It is to be found which of 15 crystals that contain silicon reaches a minimum direct gap of 3.527 eV to within 0.200 eV. For this, PBE calculations in Quantum ESPRESSO are run on one candidate at a time. The structures used here had been relaxed beforehand with r2SCAN. Each candidate is listed below with its mean atomic mass, which was known beforehand.

```
candidate	structure	mean atomic mass (u)
SiO2	P3_221	20.0
Si3As3N	P6_3/m	46.1
CsRbSiI5Br	Imm2	106.8
ZnSiN2	P3m1	30.4
Si3GeO8	P-4	23.7
HfTiSi2O8	Pmmm	34.2
SiC5	P3m1	14.7
HfSiC2	R3m	57.6
SiGeSn2O8	I-4	38.8
SiGe	P-6m2	50.4
ZrSiN2O	Cc	32.7
SiGeN2O	P2_1	28.9
ZrSiGe2O8	Cmmm	32.7
HfSi2GeO8	Pmmm	36.3
SiO2	P4_12_12	20.0
```

For crystals that contain silicon, it is known from earlier results that a higher mean atomic mass mostly goes with a smaller minimum direct gap. Candidates are chosen with this in mind.

A first calculation was made for CsRbSiI5Br, giving 0.315 eV.

The value is too low. The search moves to a lower mean atomic mass. For HfSiC2, with 57.6 u, the result is 1.296 eV.

Since the result was too low, ZrSiN2O was chosen next for its lower mean atomic mass of 32.7 u. A value of 3.395 eV was obtained.

The target of 3.527 eV is met by ZrSiN2O, with 3.395 eV, after three runs in all.